Suppose we want a crystal with a Debye temperature of 261 K, give or take 6 K, among 11 crystals of space group P3m1. We calculate the Debye temperature of the candidates one by one with EAM, using LAMMPS.

The following table gives, for each candidate, the mean nearest-neighbour distance found in earlier calculations.

| candidate | mean nearest-neighbour distance (Å) |
|---|---|
| Fe2Co5Pt3 | 2.525 |
| Fe2Co5Ni3 | 2.503 |
| Co5Ni2Cu | 2.502 |
| Co10NiCu | 2.501 |
| FeCoPt | 2.528 |
| CoNi3Cu8Ag4 | 2.569 |
| Co3PdPt2 | 2.578 |
| AlCuAg | 2.716 |
| CoNiPt2 | 2.517 |
| Fe2Co5Pd3 | 2.534 |
| Ni3CuAg2 | 2.594 |

Our choice was guided by earlier results for crystals of space group P3m1, which show that those with a larger mean nearest-neighbour distance mostly have a lower Debye temperature.

We start with CoNiPt2. Its Debye temperature is 278 K. We need to bring the value down, so the next crystal should have a larger mean nearest-neighbour distance. We pick Fe2Co5Pd3 (2.534 Å) and get 343 K. Against the rule of thumb, Fe2Co5Pd3 takes us further from the target. The mean nearest-neighbour distance is clearly not the whole story, but the search goes on. Since we are above the target, we look for a larger mean nearest-neighbour distance. For Ni3CuAg2 it is 2.594 Å, and the result is 264 K. That matches the target of 261 K, and so this crystal is the one sought. The search took three runs in total.